At which biaxial strain in the (010) plane does W3MoO12 (Pmmm) have a density of 6.452 g/cm³? Tolerance 0.010 g/cm³. Runs use r2SCAN in VASP. We can compute at -1.6, -0.8, 0, +0.8 and +1.6 % and at no other settings.

Initial setting 0 %. Got 6.330 g/cm³. So far the value is too low. We know that stretching a crystal usually lowers its density. That points to -0.8 %, which gives 6.392 g/cm³. By a straight line through the last two points, the target lies at about -1.57 %. The run at -1.6 %, the closest setting available, gives 6.456 g/cm³. Close enough to 6.452 g/cm³. Search done after three runs.